Out of 11 crystals that contain germanium, which one has a formation energy of 0.622 eV/atom, to within 0.040 eV/atom? I calculated the candidates one by one with PBEsol in GPAW.

The table below lists the volume per atom of each candidate, as known from earlier calculations.

| candidate | volume per atom (Å³) |
|---|---|
| ZrHfSiGe (Pmm2) | 18.0 |
| Ge2SnAs (Pmm2) | 20.8 |
| Cu2GePbSe4 (I-4) | 24.8 |
| Co4NiGe (P-6m2) | 11.0 |
| LiGaGe (P6_3mc) | 17.2 |
| SiGe5 (P2/m) | 22.4 |
| Si3Ge4Sn (Cm) | 23.1 |
| SiGe2 (I4/mmm) | 17.4 |
| YRh2Ge2 (I4/mmm) | 17.2 |
| TaGe2Pb (Pmm2) | 25.1 |
| Co4SiGe3 (R3) | 11.6 |

Among crystals that contain germanium, the earlier results show a trend: a larger volume per atom mostly comes with a higher formation energy. This tells us where to look. First up is YRh2Ge2, and its formation energy is -0.935 eV/atom. Too low, so the next choice is TaGe2Pb, whose volume per atom is larger at 25.1 Å³. The result is 0.645 eV/atom. So this is the one, and the search ends after two runs.